Searching crystals that contain oxygen for a wanted Debye temperature

There are 12 crystals that contain oxygen to choose from. We look for one with a Debye temperature of 297.85 K, within 10.00 K. The Debye temperature is calculated with AM05 in Quantum ESPRESSO 7.5, one candidate at a time. The mean nearest-neighbour distance of each candidate was calculated earlier. The next table gives these values.

```
candidate    structure  mean nearest-neighbour distance (Å)
HfO2          fluorite                                2.180
WO3          ReO3 type                                1.906
CdO        zinc blende                                2.202
SrO          rock salt                                2.568
LuYO3             P3m1                                2.216
ZrO2          fluorite                                2.193
SrO        zinc blende                                2.409
TiCO4            F-43m                                1.448
SrO           P6_3/mmc                                2.456
BaGeO3            Amm2                                1.965
WO3             P4/nmm                                1.833
CdO          rock salt                                2.358
```

We know something about crystals that contain oxygen from earlier results. When their mean nearest-neighbour distance rises, their Debye temperature mostly falls. So a candidate with a larger mean nearest-neighbour distance likely has a lower Debye temperature.

The first calculation is for WO3 (P4/nmm). It gives 512.48 K.

This is too high. So we pick a crystal with a larger mean nearest-neighbour distance: CdO (rock salt), with 2.358 Å. It gives 339.12 K.

Draw a straight line through the last two points. It meets the target at a mean nearest-neighbour distance of about 2.483 Å. We take SrO (P6_3/mmc), with 2.456 Å, which gives 303.10 K.

The value agrees with 297.85 K within the tolerance. So this crystal is the one we wanted.